This report covers a search among 12 crystals of space group P3m1 that contain sulfur for a band gap of 0.547 eV within 0.090 eV. Each candidate is calculated separately with LDA (VWN) in FLEUR MaX-R8.1. Prior to these calculations, all structures had been relaxed with PBEsol.

The mean atomic mass is already known for all candidates and is listed as follows.

```
candidate   mean atomic mass (u)
MgZn3S4                    43.59
ZnHgS2                     82.52
Mg6SeS5                    32.09
MgHg2SeS2                  94.76
Zn6SeS5                    52.63
Zn3Se2S                    64.36
Hg6SeS5                   120.23
CdHgTeS                   118.16
Cd4TeSe2S                  95.91
Zn2BeCd3S6                 55.78
ZnCd2S3                    64.40
MgZn5S6                    45.30
```

Guiding rule, from earlier results for crystals of space group P3m1 that contain sulfur: the mean atomic mass and the band gap mostly move in opposite directions, so a higher mean atomic mass points to a smaller band gap.

1. The first candidate is Cd4TeSe2S. Its band gap comes out as 0.000 eV.
2. This is too low, so a crystal with a lower mean atomic mass is next: ZnCd2S3, with 64.40 u. It gives 1.012 eV.
3. By a linear estimate the target corresponds to a mean atomic mass of about 78.88 u. The nearest remaining candidate, ZnHgS2 (82.52 u), gives 0.261 eV.

Search stopped. Judging by the results and the rule that guided the search, the mean atomic mass of the wanted crystal should lie between 64.40 u and 82.52 u. None of the candidates left untried has a mean atomic mass in that range. The closest result came from ZnHgS2, at 0.261 eV. In total, three runs were made.